At what isotropic strain does the band gap of MgS (rock salt) come to 3.36 eV (within 0.01 eV)? To find out, we ran r2SCAN calculations in the unnamed plane-wave code. Only a fixed set of settings is available for runs, namely 0, +0.5, +1, +1.5, +2, +2.5 and +3 %.

Our first run is at 0 %, with a result of 3.46 eV.

The first run already used the setting at one end of the range, and the result came out too high. That leaves only the settings on one side, so the next run uses +1.5 %, which gives 3.37 eV. This falls inside the tolerance, so the search is finished.